**Tuning the volume per atom of RuAs4 (P2_1/c) by biaxial strain in the (100) plane**

At what biaxial strain in the (100) plane would the volume per atom of RuAs4 (P2_1/c) reach 19.11 Å³, within 0.04 Å³? Calculations with PBE in CP2K were used to find out. Only a fixed set of settings was available for the simulations: -2, -1, 0, +1 and +2 %.

At +2 %, the starting point, the result was 20.00 Å³. With the current value too high, the search drew on a basic fact: stretching a crystal usually gives it more volume. Following it, the next run was made at +1 % and gave 19.78 Å³. The last two runs, joined by a straight line, pointed to roughly −2.0 %. At −2 %, the closest setting on offer, the result was 19.10 Å³. This result fell within the tolerance, so no further runs were needed. In all, the search took three runs.